**Finding the share of Ru replaced by Co at which AlRu (CsCl type) reaches a target heat capacity at 300 K**

At what share of Ru replaced by Co does AlRu (CsCl type) reach a heat capacity at 300 K of 22.46 J/(K·mol of atoms), within 0.05 J/(K·mol of atoms)? Calculations with PBEsol in VASP 6.6.1 can answer that, as follows. Of all the settings one might want, only 0, 25, 50, 75 and 100 % can actually be computed.

I started at 100 %, which gives 21.96 J/(K·mol of atoms).

At an end of the range, the first value was too low. There is nothing further out to try, so the search steps inward to 75 %, where the value is 22.07 J/(K·mol of atoms).

The direction was right, but the step was too short. At 25 % the result is 22.77 J/(K·mol of atoms).

A linear estimate based on the last two runs suggests 47 %. The closest setting is 50 %, and the calculation there gives 22.48 J/(K·mol of atoms).

That is within tolerance of the target, so the search stops here.